This brief searches 10 crystals of space group P3m1 that contain nitrogen for a band gap of 3.1 eV within 0.1 eV. Candidates are calculated one by one with LDA in CP2K. Each structure had first been relaxed with PBEsol.

The mean atomic mass of each candidate is already known and is listed below.

| candidate | mean atomic mass (u) |
|---|---|
| AlGa2In3N6 | 49.58 |
| ScAl2GaN4 | 28.08 |
| Y2GaN3 | 48.26 |
| AlGaPN | 35.42 |
| B8PN7 | 13.47 |
| AlIn2BN4 | 40.43 |
| Al4InBN6 | 26.47 |
| AlGa3Sb4N8 | 52.20 |
| Cr2Mo2CN3 | 43.74 |
| AlGaAsN | 46.41 |

Earlier results suggest that, within crystals of space group P3m1 that contain nitrogen, the band gap is mostly smaller where the mean atomic mass is higher. This informs the next choice. Candidate one is AlGa3Sb4N8: 0.0 eV. The last result is too low, so a crystal with a lower mean atomic mass comes next: B8PN7, at 13.47 u. It gives 3.1 eV. That matches the target of 3.1 eV within the tolerance, so this is the crystal looked for, found after two runs.